### Selection by minimum optical phonon frequency from crystals of space group R-3

For 12 crystals of space group R-3 I look for a minimum optical phonon frequency of 96.11 cm⁻¹, allowing 4.00 cm⁻¹. The minimum optical phonon frequency is calculated in VASP with PBEsol, one candidate after another. The mean nearest-neighbour distance of each candidate is known from earlier calculations and is listed below.

```
candidate  mean nearest-neighbour distance (Å)
Ag6Au                                    2.863
BaTiO3                                   2.046
SiGe3O8                                  1.848
La2MnCdO6                                2.025
SrTiO3                                   2.000
RbSbF6                                   2.041
LaMg2SbO6                                2.050
La2SnPbO6                                2.180
AlInS3                                   2.423
CaSnO3                                   2.108
Mg6WTeO12                                1.953
CaTiO3                                   1.960
```

I choose candidates with the help of earlier results for crystals of space group R-3: in these, the mean nearest-neighbour distance and the minimum optical phonon frequency mostly move in opposite directions, so a larger mean nearest-neighbour distance points to a lower minimum optical phonon frequency.

1. A first calculation, for Ag6Au, gives a minimum optical phonon frequency of 83.96 cm⁻¹.
2. The value falls short of the target. Next comes La2SnPbO6, with a smaller mean nearest-neighbour distance of 2.180 Å, and it gives 78.47 cm⁻¹.
3. Contrary to the rule of thumb, La2SnPbO6 lands further from the target. The mean nearest-neighbour distance evidently does not decide everything, and the search goes on. Since the result lies below the target, I choose a candidate with a smaller mean nearest-neighbour distance. It is LaMg2SbO6 (2.050 Å), and the result is 95.50 cm⁻¹.

This is the crystal I was looking for.